Calculations with PBEsol in the unnamed code were used to find the biaxial strain in the (001) plane that brings the volume per atom of Si (diamond) to 20.510 Å³ within 0.030 Å³. The computed settings are restricted to 0, +1, +2 and +3 %.

Starting at 0 %, the calculation gives 20.054 Å³.

The result is too low. The side of the next step is fixed by the fact that stretching a crystal usually gives it more volume, and the run at +2 % gave 20.528 Å³.

The result agrees with the target of 20.510 Å³ within the tolerance, so no further runs were made.

An interpolation between the runs gives about +1.92 % as the setting for exactly 20.510 Å³.